# Screening crystals of four elements by elastic constant C11

Among 11 crystals of four elements, one with an elastic constant C11 of 45.45 GPa to within 10.00 GPa is sought. Each candidate in turn is calculated with PET-OMat-S in UPET 0.3.1.

For each candidate the volume per atom is already known from earlier work of this kind and appears in the table that follows.

| candidate | volume per atom (Å³) |
|---|---|
| Ga2In2Sb3As (R3m) | 31.5 |
| SrLiAl3P4 (P-43m) | 22.8 |
| InCd2CuS4 (I-42m) | 23.8 |
| Al8SbAs2P5 (R3m) | 22.5 |
| Ag2Bi2SeS3 (R-3m) | 23.3 |
| TiV2MoN4 (P3m1) | 9.3 |
| AlInCu2Pt2 (P-6m2) | 14.9 |
| TiIrWMo (F-43m) | 15.4 |
| TaV2SiC2 (P3m1) | 11.4 |
| MgPbTeSe (P3m1) | 37.6 |
| Hf4In2CN (P-3m1) | 17.4 |

Since earlier results for crystals of four elements mostly pair a larger volume per atom with a lower elastic constant C11, the candidates are chosen accordingly.

1. For TaV2SiC2, the first candidate, the calculated elastic constant C11 is 368.01 GPa.
2. This is too high, so a crystal with a larger volume per atom comes next: Ga2In2Sb3As, with a volume per atom of 31.5 Å³. It gives 76.47 GPa.
3. To bring the value down, a crystal with a larger volume per atom is needed. MgPbTeSe, with 37.6 Å³, gives 38.52 GPa.

The result agrees with 45.45 GPa within the tolerance, which identifies this crystal as the one sought.